Finding the share of Ni replaced by Pd that gives Co2Ni3Si10 (Immm) the wanted lattice parameter a

We look for the share of Ni replaced by Pd that brings the lattice parameter a of Co2Ni3Si10 (Immm) to 3.8418 Å, to within 0.0050 Å, calculating with PBEsol in VASP. Calculations were possible only at 0, 33.3, 66.7 and 100 %.

We start at 0 %, which gives 3.7771 Å. Our first run used the outermost setting there is, and the value it gave is too low. That leaves just one side to explore, so we move on to 66.7 %, which yields 3.8399 Å. With this result inside the tolerance, we can stop the search.